The strain along [001] under uniaxial stress at which the density of TiNbN2 (P4/mmm) equals 6.982 g/cm³, to within 0.007 g/cm³, is found by calculations in VASP with SCAN. The calculations are restricted to the settings -1.6, -0.8, 0, +0.8 and +1.6 %.

The first run, at 0 %, gives 6.912 g/cm³. The last result is too low, and stretching a crystal usually lowers its density. Accordingly, -1.6 % is tried next. It yields 6.979 g/cm³. The tolerance is met, so no further run is needed.